Search among crystals of space group P-43m for a target elastic constant C44

Starting from 16 crystals of space group P-43m, candidates were calculated one by one with r2SCAN in GPAW 26.7.0 to find one with an elastic constant C44 of 20 GPa, within 3 GPa.

The table below lists the mean nearest-neighbour distance of the candidates, taken from earlier calculations.

| candidate | mean nearest-neighbour distance (Å) |
|---|---|
| Li3SbS4 | 2.4175 |
| Si7Sn | 2.4021 |
| Si7C | 2.1341 |
| In4SbAs3 | 2.6765 |
| Ga4SbAs3 | 2.4960 |
| Si7Ge | 2.3669 |
| Al4SbAs3 | 2.5004 |
| Mg4Se3S | 2.5116 |
| ZnCd3S4 | 2.4203 |
| ZnCd3Se4 | 2.5378 |
| Li3SbTe4 | 2.7712 |
| Si3Ge5 | 2.4145 |
| Al4SbP3 | 2.4286 |
| Zn4TeSe3 | 2.4840 |
| Hg4TeSe3 | 2.7149 |
| Zn4SeS3 | 2.3477 |

Among crystals of space group P-43m, a larger mean nearest-neighbour distance mostly went with a lower elastic constant C44 in earlier results, and the search made use of this.

The search began with Si7C, whose elastic constant C44 came out as 97 GPa.

The value exceeded the target, so the search moved to a larger mean nearest-neighbour distance, taking ZnCd3Se4 (2.5378 Å). It gave 26 GPa.

The result was above the target, and the next candidate was chosen with a larger mean nearest-neighbour distance. This was Hg4TeSe3 (2.7149 Å), which gave 20 GPa.

The value was within the tolerance, so this crystal was taken as the result of the search.